Which of 10 crystals of the CdI2 type has a shear modulus of 50.1 GPa, within 3.0 GPa? The shear modulus is calculated for one candidate at a time, with PET-OMat-S in UPET 0.3.1.

For each candidate, the volume per atom had already been calculated. These values are collected in the table below.

| candidate | volume per atom (Å³) |
|---|---|
| Co2Cu | 11.2 |
| CoCu2 | 11.5 |
| LiAg2 | 16.9 |
| LiAu2 | 16.5 |
| CoNi2 | 10.8 |
| NaGe2 | 24.6 |
| Ag2Cl | 20.0 |
| LiCu2 | 12.2 |
| CaGe2 | 23.7 |
| Ag2F | 15.5 |

Earlier results for crystals of the CdI2 type show that those with a larger volume per atom mostly have a lower shear modulus. This was used to guide the choice of candidates.

1. The calculation for the first candidate, Ag2F, yields 19.0 GPa.
2. Since the value is too low, a candidate with a smaller volume per atom is chosen. CoNi2 (10.8 Å³) gives 98.1 GPa.
3. The straight line through the two latest results indicates a volume per atom of about 13.7 Å³. Among those left, LiCu2, at 12.2 Å³, is nearest. It yields 28.3 GPa.
4. A straight line through the last two results puts the target at a volume per atom of about 11.8 Å³. Of the remaining candidates, CoCu2 comes closest (11.5 Å³), and it gives 62.1 GPa.

Outcome of the search: no match found. The interval from 11.5 Å³ to 12.2 Å³ in volume per atom was pointed to by the data and by the selection rule, and no untried candidate is located there. The closest value, 62.1 GPa, belongs to CoCu2.